For CdBr2 (R-3m), I determine with PBE+D3(BJ) calculations in VASP 6.6.1 the pressure at which the basal-plane lattice thermal conductivity at 300 K comes to 2.7 W/(m K) within 0.1 W/(m K). I could only run calculations at 0, 1, 2 and 4 GPa, so the answer is restricted to these settings.

At 0 GPa, the first calculation yields 2.1 W/(m K). My first result, obtained at one limit of the settings, was below the target. With only one direction left to explore, I ran 1 GPa next and obtained 2.4 W/(m K). Drawing a straight line through the two most recent results, I place the target at about 2.0 GPa. The calculation at 2 GPa, the closest setting available, yields 2.6 W/(m K). The result agrees with 2.7 W/(m K) within the tolerance, which concluded the search. In total I made three runs.